This search goes through 9 films that contain oxygen to find one with an ionisation energy of 6.185 eV within 0.070 eV. Candidates are calculated one by one using PBEsol in CP2K. The table below lists the band gap of each candidate, taken from earlier calculations.

```json
[
  {"candidate": "ZrSiO4(001)", "crystal structure": "I4_1/a", "film": "10.5 Å", "band gap (eV)": 4.0},
  {"candidate": "VAlO4(100)", "crystal structure": "I-4m2", "film": "7.4 Å", "band gap (eV)": 1.6},
  {"candidate": "NbPO5(100)", "crystal structure": "P4/nmm", "film": "6.5 Å", "band gap (eV)": 2.6},
  {"candidate": "LaZnSbO(100)", "crystal structure": "–", "film": "8 Å, Sb at the surface", "band gap (eV)": 0.4},
  {"candidate": "Zn2CdO3(010)", "crystal structure": "Imm2", "film": "5.0 Å", "band gap (eV)": 1.3},
  {"candidate": "LaTaO4(010)", "crystal structure": "Cmc2_1", "film": "14.7 Å", "band gap (eV)": 3.4},
  {"candidate": "ZnCdO2(010)", "crystal structure": "Pmc2_1", "film": "6.0 Å", "band gap (eV)": 1.0},
  {"candidate": "ZrTiO4(100)", "crystal structure": "I-4m2", "film": "7.8 Å", "band gap (eV)": 3.0},
  {"candidate": "LaGaO3(100)", "crystal structure": "Pnma", "film": "8.3 Å", "band gap (eV)": 2.6}
]
```

Earlier results for films that contain oxygen show that those with a larger band gap mostly have a higher ionisation energy. We use this to guide the choice.

The first candidate is LaZnSbO(100), and its ionisation energy comes out as 2.883 eV.

Since the result is too low, the next candidate should have a larger band gap. We take ZrTiO4(100) (3.0 eV) and get 6.800 eV.

Since the result is too high, the next candidate should have a smaller band gap. We take NbPO5(100) (2.6 eV) and get 8.072 eV.

The result for NbPO5(100) breaks the rule of thumb, a reminder that the band gap is not the only factor. The search continues. To bring the result down, we choose ZnCdO2(010), whose band gap of 1.0 eV is smaller. Its result is 6.183 eV.

This crystal meets the target of 6.185 eV within the tolerance, so we stop after four runs.